# Tuning the maximum zone-centre phonon frequency without LO shift of ZrHfO4 (I-4m2) by biaxial strain in the (001) plane

The question addressed is which biaxial strain in the (001) plane gives ZrHfO4 (I-4m2) a maximum zone-centre phonon frequency without LO shift of 668.7 cm⁻¹ to within 6.0 cm⁻¹. The answer comes from a series of PBEsol calculations in VASP. Runs are possible only at the following settings: -1.5, 0, +1.5 and +3 %.

Starting at 0 %, the workflow obtains 636.5 cm⁻¹.

As the result is too low and the direction of change is not yet known, the workflow tries −1.5 % next and obtains 672.7 cm⁻¹. This meets the target within the allowed tolerance, and the search ends with two runs in total.